For ZnS (zinc blende) we set out to find the share of S replaced by Te at which its lattice parameter a reaches 6.01 Å, within 0.04 Å, by calculation with r2SCAN+rVV10 in VASP 6.6.1. Our runs are restricted to 0, 25, 50, 75 and 100 %, which means any answer must come from among these points.

A first run at 100 % yielded 6.09 Å. Since the first result was too high and had come from a setting at the edge of the range, every remaining candidate lay on a single side of it. The search moved to 50 %, and this run gave 5.74 Å. The runs at 50 % and 100 % enclose the target, and a run at 75 %, between the two, gave 5.91 Å. The settings 75 % and 100 % are neighbours, and the target of 6.01 Å lies between their results, yet both miss it by more than the tolerance allows. The closest result came from 100 %, at 6.09 Å, and a linear interpolation suggests the target would be reached at about 89 %.